Which of 11 crystals of space group Cm that contain phosphorus has a band gap of 0.5 eV, within 0.1 eV? We calculate the band gap with LDA in GPAW 26.7.0, one candidate at a time. These calculations use structures relaxed earlier with r2SCAN.

The following list shows the mean atomic mass, known for all candidates.

```
candidate      mean atomic mass (u)
Al6SbAs2P3                       44
Ga6SbAs2P3                       65
Al5GaAs5P                        51
AlGaIn3As3P2                     73
AlGa3In2P6                       54
In2AsP                           84
AlGaIn3AsP4                      64
Ga2InP3                          58
In6SbAs2P3                       88
AlGaSbP                          62
AlGa2In2As3P2                    68
```

Among crystals of space group Cm that contain phosphorus, earlier results show that a higher mean atomic mass mostly goes with a smaller band gap. This guides the choice.

For In2AsP, the first candidate, the calculation gives 0.0 eV.

That is too low, so the next candidate has a lower mean atomic mass: AlGa2In2As3P2, at 68 u. It gives 0.4 eV.

The target is met by AlGa2In2As3P2, at 0.4 eV.